Worked exercise: from a list of 14 crystals with the cubic perovskite structure that contain oxygen, identify one with an electronic permittivity of 6.32, give or take 0.10. The calculations use PBEsol in VASP 6.6.1 and are done one by one. Earlier calculations have provided the minimum direct gap for every candidate. These are collected in the following table.

\begin{tabular}{lr}
\hline
candidate & minimum direct gap (eV) \\
\hline
RbTaO3 & 2.459 \\
PbZrO3 & 2.355 \\
CaTiO3 & 2.308 \\
CsTaO3 & 1.782 \\
NaTaO3 & 2.971 \\
GeSnO3 & 2.390 \\
SrSiO3 & 3.597 \\
LaAlO3 & 3.525 \\
SrZrO3 & 3.562 \\
SnPbO3 & 2.469 \\
YAlO3 & 3.396 \\
HfPbO3 & 2.393 \\
ScAlO3 & 2.258 \\
HfSnO3 & 1.698 \\
\hline
\end{tabular}

We are guided by earlier results for crystals with the cubic perovskite structure that contain oxygen: within this group, a larger minimum direct gap mostly goes with a lower electronic permittivity.

For the first candidate, YAlO3, we obtain an electronic permittivity of 4.68. Since the value is too low, we choose RbTaO3, with a smaller minimum direct gap of 2.459 eV, and obtain 5.83. A linear estimate from the last two results points to a minimum direct gap of roughly 2.060 eV. Among those not yet tried, ScAlO3 lies nearest with 2.258 eV, and we obtain 6.57. Drawing a straight line through the two most recent results, we expect the target near a minimum direct gap of 2.326 eV. The closest remaining candidate is CaTiO3, at 2.308 eV, which yields 6.32. That matches the target of 6.32, so this crystal is the one sought.